Tuning the mean nearest-neighbour distance of CaMg2N2 (P-3m1) by biaxial strain in the (0001) plane

Looking for the biaxial strain in the (0001) plane that gives CaMg2N2 (P-3m1) a mean nearest-neighbour distance of 2.1953 Å (within 0.0020 Å). Using PBEsol in Quantum ESPRESSO. The available settings are -2.4, -1.6, -0.8 and 0 %. Nothing in between can be run.

Started at 0 %. Result: 2.2083 Å.

−1.6 % is next, because stretching a crystal usually moves its atoms apart and the value so far is too high. It gives 2.1813 Å.

From a straight line through the last two results: about −0.77 %. Nearest setting, −0.8 %, gives 2.1947 Å.

That is within the tolerance. We stop here.